Which of 10 films with (110) faces has an ionisation energy of 5.687 eV, within 0.090 eV? The ionisation energy is calculated for one candidate at a time with PBE in VASP. Earlier calculations provide the band gap for every candidate, as given in the following table.

```json
[
  {"candidate": "InAlN2(110)", "crystal structure": "I-42d", "film": "6.7 Å", "band gap (eV)": 0.908},
  {"candidate": "CdSe(110)", "crystal structure": "zinc blende", "film": "8.7 Å", "band gap (eV)": 1.358},
  {"candidate": "YPbPSe(110)", "crystal structure": "P4/mmm", "film": "8.9 Å", "band gap (eV)": 0.170},
  {"candidate": "Mg7Zn2O9(110)", "crystal structure": "–", "film": "14 Å, Zn at the surface", "band gap (eV)": 1.230},
  {"candidate": "K3GaP2(110)", "crystal structure": "C2/c", "film": "21.8 Å", "band gap (eV)": 1.137},
  {"candidate": "Sc4InN5(110)", "crystal structure": "I4/mmm", "film": "6.8 Å", "band gap (eV)": 1.015},
  {"candidate": "Cd2Sn3O8(110)", "crystal structure": "C2/m", "film": "10.9 Å", "band gap (eV)": 0.967},
  {"candidate": "ZnSe(110)", "crystal structure": "zinc blende", "film": "4.1 Å", "band gap (eV)": 2.397},
  {"candidate": "Sc3In2N5(110)", "crystal structure": "I4/mmm", "film": "6.9 Å", "band gap (eV)": 0.656},
  {"candidate": "InP(110)", "crystal structure": "–", "film": "8 Å, P at the surface", "band gap (eV)": 1.218}
]
```

Previous calculations on films with (110) faces show that a higher ionisation energy is mostly found together with a larger band gap. The next candidate is chosen with this in mind.

YPbPSe(110) is calculated first. Its ionisation energy is 3.436 eV.

Being too low, the last result points to a larger band gap. Mg7Zn2O9(110), with 1.230 eV, is calculated next and gives 5.662 eV.

After two runs, Mg7Zn2O9(110) is found to meet the target of 5.687 eV, with 5.662 eV.